The question is at which pressure the density of ScAl2InO6 (P-3m1) reaches 4.934 g/cm³, within 0.010 g/cm³. Calculations with PBEsol in VASP 6.6.1 answer it. The set of accessible settings is limited to 0, 3, 6 and 9 GPa.

A first run at 9 GPa gives 5.038 g/cm³.

The current value is too high. It is known that pressure raises the density. The next setting is chosen on that basis. The run uses 6 GPa. It gives 4.974 g/cm³.

A linear estimate from the last two runs gives about 4.1 GPa. The closest setting available is 3 GPa. The run there gives 4.906 g/cm³.

The settings 3 GPa and 6 GPa are neighbours in the range. The target of 4.934 g/cm³ lies between their results. Neither result is within the tolerance. The closer one is 3 GPa, with 4.906 g/cm³. A straight line between the two results reaches the target at about 4.2 GPa.